### The band gap of crystals that contain nitrogen: selecting a candidate with a desired value

To find a crystal with a band gap of 2.47 eV, within 0.10 eV, among 9 crystals that contain nitrogen, the candidates are calculated successively with HSE06@PBE in GPAW 26.7.0. The structures used here are those obtained from a previous relaxation with PBE.

Known values of the mean atomic mass for all candidates are collected in the table below.

```
candidate,structure,mean atomic mass (u)
Y2AlGa2InN6,P1,45.3
Al5GaN6,Cm,24.1
GaInN2,Ima2,53.1
MgGeC2N4,C2/m,22.1
Al2Ga3BN6,P3m1,29.8
GaInN2,P-4m2,53.1
CaZnIN,R3m,61.6
Al2BN3,Immm,17.8
Ga2InBN4,Pm,40.1
```

Previous results for crystals that contain nitrogen indicate that the band gap is mostly smaller where the mean atomic mass is higher. This relation informs the selection.

For Al5GaN6, the first candidate, the calculation yields 4.89 eV.

Being too high, this value points to a crystal with a higher mean atomic mass. GaInN2 (Ima2), with 53.1 u, is calculated next and gives 1.09 eV.

Drawing a straight line through the two most recent results, the target corresponds to a mean atomic mass of approximately 42.6 u. The closest remaining candidate is Ga2InBN4, at 40.1 u, which gives 2.32 eV.

The result lies below the target. A candidate with a lower mean atomic mass is therefore selected, namely Al2Ga3BN6, at 29.8 u, and its calculation yields 3.98 eV.

On the basis of the results obtained so far and the criterion that guided the search, the desired crystal would be expected to have a mean atomic mass between 29.8 u and 40.1 u. None of the remaining candidates falls within this interval, and the search therefore ends without a match. The closest result was that of Ga2InBN4, at 2.32 eV.